Adjusting share of As replaced by Sb to reach a set maximum zone-centre vibration frequency for GaAl3As4 (Amm2)

At which share of As replaced by Sb does the maximum zone-centre vibration frequency of GaAl3As4 (Amm2) come to 351.15 cm⁻¹, within 2.00 cm⁻¹? This is determined by calculations with PBEsol in VASP. No settings other than 0, 25, 50 and 75 % can be run.

Starting at 75 %, the result is 344.37 cm⁻¹. Setting 50 % was chosen next. The first run, at the end of the available range, had given a value below the target, which leaves only settings on one side. The run with 50 % gives 350.46 cm⁻¹. The search ends here, since the result is close enough to the target. Total: two runs.